A target effective hole mass among crystals that contain lithium

Candidates: 12 crystals that contain lithium. Target effective hole mass: 2.2 mₑ, within 0.1 mₑ. Method: LDA in SIESTA 5.4.2, one candidate at a time.

Each candidate has a minimum direct gap from earlier calculations. These are listed below.

| candidate | structure | minimum direct gap (eV) |
|---|---|---|
| Li2SiO3 | Cmc2_1 | 5.8 |
| Li2As3 | C2/m | 0.5 |
| Li2P3 | C2/m | 0.7 |
| Li3As | P6/mmm | 1.2 |
| LiIn3P2Te2 | P-4m2 | 0.8 |
| NaLi5Sb2 | P3m1 | 1.5 |
| Li4PCl | R-3m | 0.6 |
| Li7TaO6 | R3 | 4.7 |
| Li2MgNb2O7 | I4/mmm | 2.0 |
| LiSi2N3 | Cmc2_1 | 5.5 |
| Li2Be2GeS | P4mm | 0.9 |
| Li5InTeN2 | P4/mmm | 1.0 |

Earlier results for crystals that contain lithium show a trend. Those with a larger minimum direct gap mostly have a larger effective hole mass. This guides the choice.

Candidate one is Li2P3. Result: 0.7 mₑ. The result falls short of the target. So the search moves to a larger minimum direct gap, picking Li7TaO6 (4.7 eV). The result is 1.1 mₑ. That is too low. The next candidate has a larger minimum direct gap: Li2SiO3, at 5.8 eV. It gives 2.2 mₑ. This is the crystal sought. The search ends.